### Which of the crystals of space group R-3m that contain sulfur has the wanted density

The aim is to find, among 14 crystals of space group R-3m that contain sulfur, one whose density comes to 3.159 g/cm³, within 0.200 g/cm³. I ran PBE in the unnamed plane-wave code for one candidate at a time. I already had the mean atomic mass of each candidate. The list follows.

```
candidate  mean atomic mass (u)
HfSn3S8                    65.9
Ge3Te2S                    84.2
Mg2SO                      24.2
Be4S                       13.6
Cd2Se3S                    82.3
Hf3SnS4                    97.8
Ga2S                       57.2
V3MoS8                     42.1
Sb5S2                      96.1
NaYS2                      44.0
Mg2S3                      29.0
Sb2S5                      57.7
BaCaS2                     60.4
GaBi2Sb3S                 126.4
```

The choice of candidates follows earlier results for crystals of space group R-3m that contain sulfur: there, those whose mean atomic mass is higher mostly have a density that is higher as well.

I calculated HfSn3S8 first. The result was 4.495 g/cm³.

Since the result was too high, the next candidate needed a lower mean atomic mass. I chose NaYS2, with 44.0 u, and got 3.181 g/cm³.

The value is close enough to 3.159 g/cm³, so this crystal is the one I wanted, found after two runs.